At which pressure does the lattice parameter a of Cs2PbO3 (Cmc2_1) reach 11.287 Å, within 0.020 Å? We answer this with TPSS calculations in VASP. Runs can be performed at 0, 1, 2 and 4 GPa, but not at any intermediate setting.

Our first run is at 0 GPa and gives 11.542 Å. Because pressure usually shortens the lattice parameters, a value that is too high points toward 1 GPa. That run gives 11.405 Å. A straight line through the last two runs reaches the target at about 1.9 GPa. The nearest available setting, 2 GPa, gives 11.287 Å. This lies within the tolerance, which completes the search.